At which strain along [100] under uniaxial stress does the volume per atom of Al3SbPN (Cm) reach 18.655 Å³, within 0.005 Å³? This is answered here by calculations with r2SCAN in VASP 6.6.1. For reference, the available settings are 0, +0.5, +1 and +1.5 %, and no others.

The first run, at 0 %, gives 18.557 Å³. It is known that stretching a crystal usually gives it more volume. With the current value too low, the next setting to try is +1 %, which yields 18.629 Å³. A linear estimate from the last two runs puts the target near +1.36 %. The closest setting that can be used is +1.5 %, and it gives 18.657 Å³. This lies within the tolerance, so the search ends after three runs.

Each run mentioned above is listed here, from first to last.

| strain (%) | volume per atom (Å³) |
|---|---|
| 0 | 18.557 |
| 1 | 18.629 |
| 1.5 | 18.657 |